Choosing the biaxial strain in its plane for a desired mean nearest-neighbour distance in ZrSeS (single layer)

Using optB86b-vdW as run in VASP 6.6.1, calculations are performed for ZrSeS (single layer) at several values of the biaxial strain in its plane until its mean nearest-neighbour distance lies within 0.0008 Å of 2.6226 Å. It should be kept in mind that the runs are restricted to the settings 0, +0.5, +1 and +2 %.

The initial run is made at +1 % and gives 2.6141 Å. Stretching a crystal usually moves its atoms apart, as is known from physics. With the current value too low, this fixes the side on which the next setting lies, and +2 % was therefore run. Its result was 2.6221 Å. This is within the tolerance, and the search ends here after two runs.